We sought the biaxial strain in the (100) plane at which SiO2 (I4_1/amd) had a band gap of 5.2 eV, within 0.1 eV, and answered the question with revPBE in Quantum ESPRESSO. Only the settings 0, +1.5, +3 and +4.5 % were open to calculation.

A first run was made at +4.5 %. It gave 4.9 eV. The opening run sat at the limit of the available settings and fell short of the target. With every remaining setting lying on one side, +1.5 % followed and gave 5.5 eV. A linear estimate from the last two runs placed the target near +3.0 %. The run was made at the nearest available setting, +3 %, and gave 5.2 eV. The result was therefore close enough to the target of 5.2 eV, and no further runs were made.